### Finding the pressure at which LiCl (rock salt) attains a chosen minimum direct gap

At what pressure does LiCl (rock salt) reach a minimum direct gap of 6.64 eV, within 0.09 eV? I addressed this with a series of PW91 calculations in PySCF. For the geometries, I used structures relaxed beforehand with a different method, r2SCAN. Calculations can be carried out only at the following settings: 0, 3, 6 and 12 GPa.

My first run used 0 GPa and gave a value of 6.39 eV. My first run, at an end of the range of settings, fell short of the target. With every remaining setting on one side of it, I continued with 6 GPa and obtained 7.22 eV.

From a linear estimate through the last two points, the target should lie at roughly 1.8 GPa. I chose 3 GPa as the nearest available setting, which gave 6.83 eV. Neither 0 GPa nor 3 GPa brought the result within the tolerance, although these adjacent settings bracket the target of 6.64 eV. The best of the two is 3 GPa, at 6.83 eV. By linear interpolation, the target would be met at approximately 1.7 GPa.